### Selecting from crystals that contain sulfur by their effective electron masses

Which of 12 crystals that contain sulfur has an effective electron mass of 0.633 mₑ, within 0.030 mₑ? To find out, the effective electron mass is calculated with TPSS in VASP 6.6.1 for one candidate at a time. The table that follows lists the band gap of each candidate, taken from earlier calculations.

| candidate | structure | band gap (eV) |
|---|---|---|
| ScPS4 | I-4 | 1.6 |
| SrSO3 | P2_1/m | 4.6 |
| MgCd2Se2S | P3m1 | 0.4 |
| Hf2SN2 | P-3m1 | 0.9 |
| In2TeS2 | I4_1md | 1.7 |
| ZnSO4 | I-4 | 4.9 |
| Mg3CdSe2S2 | Cm | 2.4 |
| Mg3CdSe2S2 | Pm | 2.2 |
| CdS | zinc blende | 1.2 |
| SnSO3 | P2_1/m | 2.9 |
| MgCdTeS | R3m | 1.0 |
| AlPS4 | I-4 | 2.6 |

Previous results for crystals that contain sulfur indicate that a larger band gap mostly comes with a larger effective electron mass. Candidates are chosen with this in mind.

1. Calculated first, MgCdTeS has an effective electron mass of 0.162 mₑ.
2. The result lies below the target. The next candidate therefore has a larger band gap, namely Mg3CdSe2S2 (Cm) at 2.4 eV, and gives 0.220 mₑ.
3. Since the value falls short of the target, the search moves to SrSO3, whose band gap of 4.6 eV is larger. Its result is 1.013 mₑ.
4. The result lies above the target. The next candidate therefore has a smaller band gap, namely SnSO3 at 2.9 eV, and gives 0.621 mₑ.

The crystal sought is therefore this one, found within the tolerance of the target after four runs.